Using GFN1-xTB in tblite, we calculate the lattice parameter a of 10 crystals of space group P-43m that contain phosphorus one at a time until one reaches 4.699 Å, within 0.050 Å.

The table below gives the mean atomic mass of each candidate, which is already known.

| candidate | mean atomic mass (u) |
|---|---|
| In4P3N | 70.78 |
| Al3InP4 | 39.96 |
| B4As3P | 37.37 |
| InB3P4 | 33.89 |
| Ga4As3P | 66.83 |
| In4As3P | 89.38 |
| B4AsP3 | 26.39 |
| Al4SbP3 | 40.33 |
| B4SbP3 | 32.24 |
| B4P3N | 18.77 |

Within crystals of space group P-43m that contain phosphorus, those with a higher mean atomic mass have in earlier results mostly shown a larger lattice parameter a, so the mean atomic mass serves as a guide when choosing among the candidates.

For the first candidate, Al3InP4, the calculation gives 5.658 Å. The value is too high. A lower mean atomic mass should help, so we take B4P3N, whose mean atomic mass is 18.77 u, and obtain 4.357 Å. A straight line through the last two results puts the target at a mean atomic mass of about 24.34 u. Of the candidates left, B4AsP3 comes nearest with 26.39 u, and it gives 4.611 Å. The linear estimate from the last two results is a mean atomic mass of roughly 29.03 u. Among those left, B4SbP3, at 32.24 u, is nearest, and its calculation gives 4.710 Å. The search is thus finished after four runs, since this crystal is the one we set out to find.